**Finding a crystal with a given minimum direct gap among crystals that contain phosphorus**

Using LDA in CP2K, we look for a crystal with a minimum direct gap of 0.28 eV, within 0.04 eV, among 12 crystals that contain phosphorus. The candidates are calculated one by one. The structures used here come from an earlier relaxation with PBE.

The table below lists the mean atomic mass of each candidate, which is already known.

| candidate | structure | mean atomic mass (u) |
|---|---|---|
| Al3Ga2As3P2 | Cm | 50.71 |
| Mg2CdAsP | P3m1 | 53.38 |
| Al3Ga3AsP5 | Pmm2 | 43.33 |
| K2Pb2SbP | P3m1 | 107.55 |
| ScGa2BP4 | Pm | 39.89 |
| GaIn3P4 | Cm | 67.26 |
| Ga5As2P3 | R3m | 59.14 |
| AlGaBP3 | P3m1 | 33.41 |
| AlIn5P6 | Pm | 65.58 |
| B5P3N2 | Imm2 | 17.50 |
| Zr2As3PS12 | Pm | 45.72 |
| K4ZnP2 | R-3m | 40.53 |

To choose the next candidate, we use a trend seen in earlier results for crystals that contain phosphorus: those with a higher mean atomic mass mostly have a smaller minimum direct gap.

For Al3Ga2As3P2, our first candidate, the calculation gives 1.35 eV. The value is too high, so we choose K2Pb2SbP, which has a higher mean atomic mass of 107.55 u. The calculation gives 0.27 eV. That is close enough to the target of 0.28 eV, so the search ends with this crystal after two runs.